# Search over biaxial strain in the (001) plane for a target density in CoNi3Si2Ge2 (Pm)

Calculations with PET-OMat-S in UPET determine at which biaxial strain in the (001) plane the density of CoNi3Si2Ge2 (Pm) comes to 7.13 g/cm³ within 0.01 g/cm³. The available settings are limited to -2.25, -1.5, -0.75 and 0 %.

We start at 0 % and obtain 7.09 g/cm³. So far the result is too low. From physics, stretching a crystal usually lowers its density. This points to -0.75 %, and the run gives 7.14 g/cm³. This lies within the tolerance of the target, and the search ends here.